The aim is to find the biaxial strain in the (0001) plane at which BiSb3Se6 (R3m) reaches a density of 6.618 g/cm³, to within 0.020 g/cm³. We use PBE+D3(BJ) calculations, run in VASP. The settings we can compute are limited to -4.5, -3, -1.5 and 0 %.

At 0 %, the first run gives 6.516 g/cm³. So far the result is too low. We know that stretching a crystal usually lowers its density, and that points the search toward -1.5 %. The run with -1.5 % gave 6.611 g/cm³. That is inside the tolerance for a target of 6.618 g/cm³, so we stop after two runs.